Here the question is at which pressure the density of NaF (rock salt) comes to 3.166 g/cm³ (within 0.020 g/cm³). Calculations with LDA in SIESTA 5.4.2 provide the answer. Runs are available at 0, 3, 6 and 9 GPa and at no other settings.

Beginning at 0 GPa, we find 3.019 g/cm³.

The value so far is too low. Since pressure raises the density, the next run moved to 3 GPa, which gave 3.156 g/cm³.

This is within the tolerance of the target value, so the search ends here after two runs.